**Finding the strain along [0001] under uniaxial stress at which ScTlSe2 (R-3m) attains a chosen minimum direct gap**

Using revPBE in GPAW, I searched for the strain along [0001] under uniaxial stress at which the calculated minimum direct gap of ScTlSe2 (R-3m) equals 0.647 eV to within 0.020 eV. All calculations start from structures that I relaxed previously with PBEsol. Calculations can be carried out only at the following settings: -3.6, -2.4, -1.2 and 0 %.

The initial calculation at -1.2 % resulted in 0.880 eV. With the result above the target and no direction yet known, I tried 0 % next, which gave 0.996 eV. From a linear estimate through the last two points, the target should lie at roughly -3.6 %. I chose -3.6 % as the nearest available setting, which gave 0.656 eV. The result agrees with the target within the tolerance, and the search was complete after three runs.